At which share of As replaced by N does the density of InAs (zinc blende) reach 5.791 g/cm³, within 0.070 g/cm³? I ran PBEsol calculations in VASP to find out. For this check, the available settings are 0, 25, 50, 75 and 100 %, so the answer has to come from one of those.

Starting at 25 % gives 5.918 g/cm³. That's too high, and one run doesn't show which way to go, so the next is at 0 %. It gives 5.579 g/cm³. Neither 0 % nor 25 % gets within the tolerance, although the target of 5.791 g/cm³ lies between their results and the two settings are neighbours. Closest result: 5.918 g/cm³, from 25 %. By linear interpolation the target corresponds to about 16 %.